Here is a search problem. Which of these 17 films that contain zinc has an ionisation energy of 4.754 eV to within 0.060 eV? We answer it with VASP at the PBE level, one candidate after another.

We start from the band gap of the candidates, which earlier calculations provide:

| candidate | crystal structure | film | band gap (eV) |
|---|---|---|---|
| Zn3CdSe2S2(11-20) | P3m1 | 10.0 Å | 1.7 |
| ZnHg2SeS2(11-20) | P3m1 | 8.3 Å | 1.0 |
| Zn2Hg2TeSe2S(11-20) | R3m | 10.7 Å | 0.8 |
| ZnHgBiBr(11-20) | P3m1 | 7.0 Å | 0.7 |
| Mg2Zn3O5(100) | C2/m | 3.4 Å | 0.7 |
| ZnCd3Te2Se2(010) | Cm | 11.1 Å | 1.3 |
| Zn3Te2S(10-10) | – | 11 Å, S at the surface | 1.2 |
| ZnSiN2(11-20) | R-3m | 8.5 Å | 1.3 |
| MgZn4Te5(11-20) | R3m | 4.4 Å | 2.4 |
| ZnAg2SiSe4(100) | I-4 | 12.0 Å | 1.2 |
| Zn4S3O(10-10) | – | 13 Å, O at the surface | 1.6 |
| MnZnSO(11-20) | P3m1 | 7.3 Å | 0.8 |
| ZnHg2Te3(010) | Imm2 | 6.9 Å | 0.9 |
| MgZn5O6(10-10) | P31m | 14.8 Å | 1.4 |
| MgZn4S5(11-20) | R3m | 5.8 Å | 2.7 |
| Zn3Cd2S5(11-20) | R3m | 6.0 Å | 2.2 |
| MgZn4Te4Se(100) | Imm2 | 6.5 Å | 1.4 |

Earlier results for films that contain zinc show that those with a larger band gap mostly have a higher ionisation energy. We use this to guide the choice.

As a first try we take ZnSiN2(11-20). The calculated ionisation energy is 5.341 eV. That's above the target. Next is ZnHgBiBr(11-20), whose band gap is smaller at 0.7 eV, and it gives 4.718 eV. The result is close enough, so the search can stop here with this crystal.